## Finding the strain along [001] under uniaxial stress that gives Y6ScGaN8 (C2/m) a chosen uniaxial stress

For Y6ScGaN8 (C2/m) I look for the strain along [001] under uniaxial stress at which the uniaxial stress comes to 2.29 GPa, within 0.20 GPa, using PBE calculations in VASP. Keep in mind that the only settings I am able to compute are -1, -0.5, +0.5 and +1 %.

Starting at -1 %, I find -2.35 GPa. The value so far is too low. Since more stretching needs more tensile stress, I move to -0.5 %, which gives -1.17 GPa. If the value changed linearly, the target would be reached at about +0.97 %. The closest available setting is +1 %. It gives 2.28 GPa. That meets the target 2.29 GPa within the tolerance, and I stop.

The next table gathers the runs described so far, listed in the order I ran them.

```
strain (%)  uniaxial stress (GPa)
-1                          -2.35
-0.5                        -1.17
1                            2.28
```